On finding a specified maximum zone-centre phonon frequency without LO shift among crystals of three elements

Calculations with SevenNet-0 in SevenNet 0.13.0 are used to find, among 10 crystals of three elements, one with a maximum zone-centre phonon frequency without LO shift of 121.22 cm⁻¹ within 20.00 cm⁻¹. Each calculation treats a single candidate.

Earlier calculations provide the mean nearest-neighbour distance for all candidates. These values are collected below.

| candidate | mean nearest-neighbour distance (Å) |
|---|---|
| YCdPd (P-62m) | 2.8991 |
| Hf2CO (P-3m1) | 2.2810 |
| MgCuO2 (Pm) | 1.9581 |
| Mg3Cd5O8 (Pm) | 2.0930 |
| LuAl3O6 (R3) | 1.9101 |
| TaNbCo2 (P4/mmm) | 2.6081 |
| CdPbSe2 (P4/mmm) | 2.9979 |
| TiAl2Ru (F-43m) | 2.6753 |
| Ta2Cu3Ag (P3m1) | 2.7042 |
| ZrGeO4 (Pmma) | 1.9575 |

Among crystals of three elements, a larger mean nearest-neighbour distance has mostly gone with a lower maximum zone-centre phonon frequency without LO shift in earlier results, and the choice is made accordingly.

Starting with TiAl2Ru, one obtains 298.77 cm⁻¹. Too high a result calls for a larger mean nearest-neighbour distance. The candidate CdPbSe2, at 2.9979 Å, gives 103.00 cm⁻¹. With this result the search among the crystals is complete, after two runs.